# A crystal with a chosen elastic constant C11 among crystals that contain gallium

Among 10 crystals that contain gallium, which one has an elastic constant C11 of 415 GPa to within 5 GPa? I find out by calculating candidates one by one with rev-vdW-DF2, in VASP 6.6.1. From earlier calculations, the candidates have the mean nearest-neighbour distances shown here.

```json
[
  {"candidate": "Ga2TeSe (R3m)", "mean nearest-neighbour distance (Å)": 2.52},
  {"candidate": "Mg2Ga2Te2S3 (P-3m1)", "mean nearest-neighbour distance (Å)": 2.45},
  {"candidate": "GaSe (P6_3/mmc)", "mean nearest-neighbour distance (Å)": 2.47},
  {"candidate": "LiGa3 (Cu3Au type)", "mean nearest-neighbour distance (Å)": 2.86},
  {"candidate": "MgGa2Se4 (R-3m)", "mean nearest-neighbour distance (Å)": 2.43},
  {"candidate": "GaTe (P-6m2)", "mean nearest-neighbour distance (Å)": 2.57},
  {"candidate": "LuGa3 (Cu3Au type)", "mean nearest-neighbour distance (Å)": 2.96},
  {"candidate": "GaBN2 (P-6m2)", "mean nearest-neighbour distance (Å)": 1.70},
  {"candidate": "GaP (P-6m2)", "mean nearest-neighbour distance (Å)": 2.26},
  {"candidate": "GaInTe2 (P-6m2)", "mean nearest-neighbour distance (Å)": 2.71}
]
```

Earlier results for crystals that contain gallium show that those with a larger mean nearest-neighbour distance mostly have a lower elastic constant C11, and I use this to guide the choice. GaP comes first and gives 189 GPa. Too low. I therefore pick GaBN2, whose mean nearest-neighbour distance is smaller at 1.70 Å, and obtain 415 GPa. With this result the crystal matches the target, and I stop.